Which of 12 crystals of four elements reaches a volume per atom of 16.89 Å³, within 0.50 Å³? To answer this, the volume per atom is computed with PET-OMAD-S in UPET for one candidate at a time. The following table lists the known mean atomic mass of each candidate.

| candidate | mean atomic mass (u) |
|---|---|
| Si4Ge3Sn2C3 (P3m1) | 50 |
| Zr2HfTi3N6 (C2/m) | 49 |
| Li2ZrMoO6 (R3) | 30 |
| SrCaCu4Si4 (Cmmm) | 49 |
| Ge6Te3Se2S (C2/m) | 84 |
| TiCoNi2Ge4 (Pm) | 64 |
| TiVW2Se8 (Cmm2) | 92 |
| LuBi2BrO4 (P4/mmm) | 92 |
| AlIn4As3N2 (R3m) | 74 |
| Sr2TiSnO6 (I4/m) | 44 |
| Zn2Hg2Te3Se (R3m) | 124 |
| AlGa6InN8 (P-42m) | 42 |

For crystals of four elements, a higher mean atomic mass has mostly been found together with a larger volume per atom in earlier results. The search uses this to decide which candidate to calculate next. Starting the search, Ge6Te3Se2S is calculated first and gives 23.14 Å³. Since the result lies above the target, a crystal with a lower mean atomic mass is taken next: Si4Ge3Sn2C3, at 50 u, which gives 17.32 Å³. This crystal is therefore the one the search was looking for, and the search ends after two runs.